Searching among crystals of space group P6/mmm that contain palladium for a particular density

Among 11 crystals of space group P6/mmm that contain palladium, I looked for a density of 6.455 g/cm³ to within 0.200 g/cm³, calculating one candidate at a time with PBEsol in Quantum ESPRESSO 7.5. The mean atomic mass is already known for all candidates, as listed here:

| candidate | mean atomic mass (u) |
|---|---|
| LaAl3Pd2 | 72 |
| La2Zn3Pd4Ge3 | 93 |
| NaYPd10 | 98 |
| SrPd5 | 103 |
| BaPd5 | 112 |
| Li2Pd | 40 |
| CaPd5 | 95 |
| NaLaPd10 | 102 |
| CaHfPd10 | 107 |
| LaPd5 | 112 |
| PdSn | 113 |

For crystals of space group P6/mmm that contain palladium, earlier results show a clear tendency: a higher mean atomic mass mostly comes with a higher density. I let this guide the choice.

The search opens with CaHfPd10, whose density turns out to be 10.451 g/cm³.

The result is above the target, so I picked Li2Pd, whose mean atomic mass is lower at 40 u. It gives 4.927 g/cm³.

Falling short of the target, I turned to a crystal with a higher mean atomic mass, LaAl3Pd2 at 72 u. It gives 6.579 g/cm³.

This crystal fits the target of 6.455 g/cm³, and I stopped there after three runs.